**The biaxial strain in the (11-20) plane at which Al2O3 (R-3c) reaches a target minimum direct gap**

We want to find the biaxial strain in the (11-20) plane at which the minimum direct gap of Al2O3 (R-3c) reaches 6.06 eV, within 0.04 eV. We answer this with calculations using OFR2 in VASP 6.6.1. Only the following settings are possible for the runs: -0.75, 0, +0.75 and +1.5 %.

The first run is at +0.75 %. It gives 6.13 eV.

This is above the target. We cannot yet tell which way to move. A second run at +1.5 % gives 5.95 eV.

Between +0.75 % and +1.5 % there is no other setting. The target of 6.06 eV lies between their results, but neither is within the tolerance. The closest is +0.75 %, with 6.13 eV. A linear estimate gives about +1.04 %.